This search covers 15 crystals that contain tungsten and targets a transverse speed of sound of 3.512 km/s within 0.070 km/s. The transverse speed of sound is calculated for each candidate in turn, with r2SCAN in VASP. Earlier calculations provide the following mean nearest-neighbour distances for the candidates.

| candidate | mean nearest-neighbour distance (Å) |
|---|---|
| Ta2WB6 (R-3m) | 1.957 |
| Nb4W5 (P-3m1) | 2.748 |
| NbW (Cmmm) | 2.787 |
| NbWC2 (P4/mmm) | 2.211 |
| MgW2 (cubic Laves) | 2.829 |
| WO (Pm-3m) | 2.064 |
| TaW (Cmmm) | 2.779 |
| NbW (Fd-3m) | 2.793 |
| HfWSi (P3m1) | 2.544 |
| HfWSi (Pnma) | 2.579 |
| W3P2N (R32) | 2.351 |
| SrWO3 (cubic perovskite) | 2.161 |
| WO3 (R-3c) | 1.906 |
| WS3 (ReO3 type) | 2.329 |
| WSe3 (P6/mmm) | 2.463 |

Among crystals that contain tungsten, a larger mean nearest-neighbour distance has mostly gone with a lower transverse speed of sound in earlier results. We use this to pick candidates.

The first result, for MgW2, is 2.370 km/s. The result is below the target. Next is NbWC2, with a smaller mean nearest-neighbour distance of 2.211 Å, giving 4.163 km/s. Fitting a straight line to the last two results gives a mean nearest-neighbour distance near 2.435 Å. Running WSe3, at 2.463 Å, yields 2.464 km/s. By a linear estimate the target lies at a mean nearest-neighbour distance of about 2.308 Å. WS3 (2.329 Å) is the nearest candidate left and gives 3.133 km/s. No crystal matching the target of 3.512 km/s was found. Following the search rule, the results point to a mean nearest-neighbour distance between 2.211 Å and 2.329 Å, yet no untried candidate lies in that interval. The closest result was for WS3, at 3.133 km/s.